The question considered here is which strain along [11-20] under uniaxial stress gives Zn4SeS3 (P3m1) a uniaxial stress of 0.740 GPa, to within 0.200 GPa. It is answered with PBEsol calculations carried out in VASP 6.6.1. The set of settings at which calculations were possible is limited to -2, -1, +1 and +2 %.

Calculated at -1 %, the value is -0.907 GPa.

The search has so far produced a value that is too low. As more stretching needs more tensile stress, the next run is made at +1 %, which returns 0.869 GPa. This lies within the tolerance around the target of 0.740 GPa, and the search ends after two runs.